The pressure that gives LiPbN (P4_2/mmc) a chosen lattice parameter a

Runs with PBE in the unnamed code determine the pressure at which LiPbN (P4_2/mmc) has a lattice parameter a of 3.73 Å, within 0.01 Å. Only the settings 0, 1.5, 3, 4.5 and 6 GPa are available for this search.

The first run, at 0 GPa, gives 3.86 Å. So far the result is too high, and pressure usually shortens the lattice parameters. The next run therefore uses 1.5 GPa and yields 3.82 Å. A linear estimate from the last two runs puts the target near 4.9 GPa. The run at 4.5 GPa, the closest setting available, gives 3.76 Å. A straight line through the last two runs reaches the target at about 6.0 GPa. The nearest available setting is 6 GPa, and it gives 3.73 Å. This lies within the tolerance, so the search stops here.

The following table gives all runs in the order in which they were made.

\begin{tabular}{lr}
\hline
pressure (GPa) & a (Å) \\
\hline
0 & 3.86 \\
1.5 & 3.82 \\
4.5 & 3.76 \\
6 & 3.73 \\
\hline
\end{tabular}